Using r2SCAN in VASP, we look for the strain along [0001] under uniaxial stress at which Ti9Nb (P-6m2) reaches a uniaxial stress of −4.734 GPa, allowing 0.500 GPa either way. The available settings are -3, -1.5, +1.5 and +3 %, and no others can be run.

The first run, at +3 %, gives 4.541 GPa. We know that more stretching needs more tensile stress. With the current value too high, that points toward −1.5 %, which comes out at −2.636 GPa. A linear estimate based on the last two runs lands at about −2.8 %. The run at the nearest setting, −3 %, gives −4.980 GPa. This falls inside the tolerance, so the search is finished.